The question was which of 15 crystals of three elements reaches a volume per atom of 11.41 Å³ within 0.60 Å³, and we answered it by calculating one candidate at a time with r2SCAN+rVV10 in the unnamed code.

The candidates and their known mean atomic mass are as follows.

\begin{tabular}{lr}
\hline
candidate & mean atomic mass (u) \\
\hline
NbAlO4 (C2/m) & 30.6 \\
Sn3I5Br (P3m1) & 118.9 \\
Al2GaAs3 (Cmc2\_1) & 58.1 \\
Y2Si2O7 (P2\_1/m) & 31.5 \\
Si2GeC (R3m) & 35.2 \\
Y2Cl3F3 (P-6m2) & 42.6 \\
Ba2CuO3 (Immm) & 64.4 \\
MgZnS2 (P3m1) & 38.5 \\
SnPbO2 (Cmc2\_1) & 89.5 \\
HfPtS4 (C2/m) & 83.6 \\
Mo2Si3C5 (Imm2) & 33.6 \\
PtSnSe4 (Imma) & 104.9 \\
NiIrSn4 (P4/mmm) & 121.0 \\
InAgSe2 (I-42d) & 95.2 \\
LaPbO (P4/nmm) & 120.7 \\
\hline
\end{tabular}

Among crystals of three elements, a higher mean atomic mass has mostly gone with a larger volume per atom in earlier results, and this guides which candidate to try. The search began with Ba2CuO3, with a result of 16.78 Å³. The value is above the target, and the next candidate therefore has a lower mean atomic mass. For MgZnS2, with 38.5 u, the result is 20.92 Å³. Against the rule of thumb, MgZnS2 took the value further from the target, which shows that the mean atomic mass alone does not decide the outcome. The search went on. Since the result is too high, we chose NbAlO4, whose mean atomic mass is lower at 30.6 u, and obtained 11.69 Å³. This lies within the tolerance around the target of 11.41 Å³, so this crystal is the one sought, found after three runs.